**MgF2 (rutile): lattice parameter c against pressure**

At which pressure does the lattice parameter c of MgF2 (rutile) reach 3.007 Å, within 0.004 Å? Calculations with PBEsol in Quantum ESPRESSO answer this. We can run the calculation at 0, 2.5, 5, 7.5 and 10 GPa only.

The calculation at 0 GPa comes first. It gives 3.060 Å. The value so far is too high. We know that pressure usually shortens the lattice parameters. So the next setting is 5 GPa. It gives 3.022 Å.

A linear estimate from the last two runs gives about 7.0 GPa. The closest setting we can use is 7.5 GPa. The result is 3.005 Å. The value lies within the tolerance, so we stop.

The table below lists all runs in the order in which they were made.

```
pressure (GPa)  c (Å)
0               3.060
5               3.022
7.5             3.005
```